Searching crystals that contain tin for a given band gap

Among 10 crystals that contain tin, I looked for one with a band gap of 4.900 eV, give or take 0.200 eV. Each candidate was calculated separately with G0W0@PBEsol in VASP 6.6.1. Structural relaxation was done separately, with LDA, before any of these values were calculated. For each candidate, the mean atomic mass is already available:

```
candidate,structure,mean atomic mass (u)
GeSnO3,Amm2,48
SnPbO3,Amm2,75
Hf3SnO8,P-4m2,65
SnSiO3,Amm2,39
HfPtSn,half-Heusler,164
HfPdSn,half-Heusler,135
Si2Ge3Sn,Imm2,65
Sr2TiSnO6,P4mm,44
MgZnSn2O6,R3,42
MgSnO3,R-3,38
```

The earlier results for crystals that contain tin point to a trend: a higher mean atomic mass mostly goes along with a smaller band gap. That's what guides the choice here.

1. I started with HfPdSn, which gives 0.687 eV.
2. The value falls short, so the search moves to a lower mean atomic mass. MgSnO3, with 38 u, comes out at 4.898 eV.

This one meets the target of 4.900 eV, so the search ends here after two runs.